# Screening films that contain indium for a target ionisation energy

Using PBEsol in VASP 6.6.1, I went through 12 films that contain indium one at a time to find one with an ionisation energy of 5.46 eV, allowing 0.06 eV.

The band gap of each candidate was already known from earlier calculations:

```
candidate,crystal structure,film,band gap (eV)
GaIn4As2P3(11-20),R3m,6.2 Å,0.45
In2O3(0001),R-3c,7.3 Å,1.60
InAs(11-20),wurtzite,8.6 Å,1.08
Ga3InAs4(010),Cm,4.1 Å,1.72
InBAsP(11-20),P3m1,3.7 Å,1.01
GaIn4P5(100),Imm2,6.1 Å,0.53
AlIn2Sb2N(11-20),P3m1,4.1 Å,1.52
AlInP2(11-20),R3m,10.0 Å,1.01
LiInS2(11-20),–,"8 Å, S at the surface",2.48
AlIn2N3(100),Cmc2_1,5.1 Å,0.39
Ga4InSb2As3(010),Cm,8.4 Å,0.80
In3As2P(11-20),P3m1,6.4 Å,0.41
```

In earlier results for films that contain indium, the ionisation energy was mostly higher when the band gap was larger, which I used to pick the next candidate.

1. My first pick was InAs(11-20), with a result of 5.12 eV.
2. The result was below the target, so the next candidate needed a larger band gap. I chose AlIn2Sb2N(11-20) (1.52 eV), which gave 5.19 eV.
3. Since the value was too low, I went for Ga3InAs4(010), with a larger band gap of 1.72 eV. It came out at 5.46 eV.

Since that was close enough to 5.46 eV, this crystal was the one sought.